Tuning the mean nearest-neighbour distance of MgZn3Cd2O6 (Cm) by biaxial strain in the (100) plane

Task: find the biaxial strain in the (100) plane at which MgZn3Cd2O6 (Cm) has a mean nearest-neighbour distance of 2.0405 Å ± 0.0010 Å, using SevenNet-l3i5 in SevenNet 0.13.0. No setting other than -2, -1, 0, +1 and +2 % can be run.

Starting point: 0 %, giving 2.0347 Å.

So far the result is too low, and stretching a crystal usually moves its atoms apart. The search therefore moves to +2 % and obtains 2.0452 Å.

From a straight line through the last two points, the target lies at about +1.1 %. At +1 %, the nearest available setting, the run gives 2.0399 Å.

That meets the target 2.0405 Å within the tolerance. Search complete after three runs.

For reference, the following table collects the runs described above in the order in which they were made.

```
strain (%)  mean nearest-neighbour distance (Å)
0                                        2.0347
2                                        2.0452
1                                        2.0399
```